Search over share of Se replaced by Te for a target mean nearest-neighbour distance in CdSe (zinc blende)

The aim is to find the share of Se replaced by Te for which CdSe (zinc blende) has a mean nearest-neighbour distance of 2.84 Å, with a tolerance of 0.01 Å. Each run is a calculation with r2SCAN in VASP. Keep in mind that runs exist for 0, 25, 50, 75 and 100 % only.

The first run, at 75 %, gives 2.75 Å.

Too low. Since one point says nothing about the direction, we make a second run at 100 %, which gives 2.84 Å.

This is within tolerance: 2.84 Å at 100 %. The search took two runs.